Question: at which pressure does the band gap of TaVO5 (P2_1/m) reach 1.60 eV, within 0.01 eV? Calculations with PBEsol in VASP 6.6.1 answer it. Runs are possible only at 0, 5, 10 and 20 GPa.

We start at 0 GPa and get 1.54 eV. The first run sits at an end of the available range, and its value is too low. This leaves settings on one side only. The next run uses 10 GPa and gives 1.63 eV. The linear estimate from the last two runs is about 6.7 GPa. We run at 5 GPa, the closest available setting, and get 1.60 eV. This meets the target of 1.60 eV within the tolerance, and the search stops.

Here are the runs, listed in the order in which they were carried out.

| pressure (GPa) | band gap (eV) |
|---|---|
| 0 | 1.54 |
| 10 | 1.63 |
| 5 | 1.60 |